### Tuning the lattice parameter a of Sr2HfSnO6 (P4/mmm) by varying the pressure

Which pressure brings the lattice parameter a of Sr2HfSnO6 (P4/mmm) to 4.070 Å within 0.004 Å? PBEsol runs in VASP decide it. Choice of setting is restricted to 0, 2.5, 5, 7.5 and 10 GPa.

First run at 0 GPa: 4.089 Å. So far the value is too high. It is known that pressure usually shortens the lattice parameters, so the next run uses 2.5 GPa and gives 4.070 Å. That meets the target of 4.070 Å within tolerance after two runs. Search complete.